The question was at which share of Ge replaced by C the volume per atom of Si3Ge (R3m) would reach 17.61 Å³, within 0.30 Å³, and we answered it with PBEsol calculations in VASP 6.6.1. Only the settings 0, 25, 50, 75 and 100 % are admissible for the calculations.

We opened with a run at 25 %. It returned 19.09 Å³. The value was above the target, but a single point did not show the direction, so we tried 75 % next and got 16.09 Å³. A straight line through the last two runs reached the target at about 50 %. The nearest setting available was 50 %, and it gave 17.42 Å³. This result was close enough to the target of 17.61 Å³, and the search ended after three runs.

The table below lists every run described above, in the order they were made.

```
share replaced (%)	volume per atom (Å³)
25	19.09
75	16.09
50	17.42
```